The aim is to find which of 10 crystals of space group Cm has a band gap of 2.871 eV, within 0.100 eV. The band gap is calculated for one candidate at a time with RPBE in GPAW. Structural relaxation had been carried out beforehand with PBEsol.

Known values of mean atomic mass for each candidate are given in the table.

\begin{tabular}{lr}
\hline
candidate & mean atomic mass (u) \\
\hline
Si7Sn5 & 65.85 \\
LuGa3O6 & 48.01 \\
TaNbSe5 & 95.53 \\
HfTiTaVSi8 & 56.91 \\
AlGa3O6 & 33.21 \\
In2SiGeO7 & 40.21 \\
AlGaIn2O6 & 42.23 \\
AlGaIn2S6 & 51.87 \\
AlGaIn2Se6 & 80.02 \\
Zn2Cd2SeS3 & 66.34 \\
\hline
\end{tabular}

The choice was guided by earlier results for crystals of space group Cm, in which a higher mean atomic mass mostly comes with a smaller band gap.

1. The search begins with TaNbSe5, which gives 0.000 eV.
2. Since the value is too low, the next candidate should have a lower mean atomic mass. AlGaIn2O6 (42.23 u) is chosen and gives 1.578 eV.
3. Too low a value calls for a lower mean atomic mass. The next candidate, AlGa3O6 with 33.21 u, gives 2.830 eV.

The search ends here, as this crystal fits the target. In total, three runs were made.